Using pressure to adjust the lattice parameter a of Li6SeC (P-6m2)

Calculations with PBEsol in VASP 6.6.1 are used to answer one question: at which pressure does Li6SeC (P-6m2) reach a lattice parameter a of 3.89 Å, within 0.01 Å? Runs can only be made at 0, 3, 6 and 9 GPa.

A first calculation at 0 GPa gives 4.05 Å. Here the result is too high. Since pressure usually shortens the lattice parameters, we can tell where to look rather than guess. The next run uses 3 GPa, and it yields 3.96 Å.

A straight line through the last two runs reaches the target at about 5.3 GPa. The nearest available setting is 6 GPa, which gives 3.89 Å. This is within the tolerance of the target, so the search ends after three runs.